The biaxial strain in the (001) plane required for the minimum direct gap of HfSi5N8 (I-4) to reach 2.99 eV, within a tolerance of 0.02 eV, is located by a series of PBEsol runs in GPAW. Only the settings 0, +1, +2 and +3 % were accessible to the calculations.

A value of 3.39 eV results from the initial calculation at 0 %.

The value from the first run at an extreme setting was found to be too high, which left settings on one side only. +2 % was taken next and gave 3.16 eV.

The target is estimated at roughly +3.5 % by a straight line through the last two points. The calculation is performed at the nearest available setting, +3 %, giving 2.98 eV.

The target of 2.99 eV is thus met within the tolerance, and no further runs were required.

The runs are summarized below in chronological order.

```json
[
  {"strain (%)": 0, "minimum direct gap (eV)": 3.39},
  {"strain (%)": 2, "minimum direct gap (eV)": 3.16},
  {"strain (%)": 3, "minimum direct gap (eV)": 2.98}
]
```